Which value of the share of Li replaced by Mg brings LiAlO2 (P4_12_12) to the wanted maximum gap near the Fermi level

To see where the maximum gap near the Fermi level of LiAlO2 (P4_12_12) comes to 4.746 eV within 0.040 eV, I varied the share of Li replaced by Mg and calculated each case with r2SCAN+D4 in the unnamed plane-wave code. I can't choose the setting freely. The runs can be done at 0, 6.25, 12.5 and 25 % and at no other values.

My first run, at 12.5 %, gave 5.089 eV. That is too high, and from one run I couldn't tell which way to go, so I tried 25 % next. It gave 4.719 eV. This meets the target of 4.746 eV within the tolerance, and I ended the search after two runs. Exactly 4.746 eV should be reached near 24.09 %, interpolating between the results.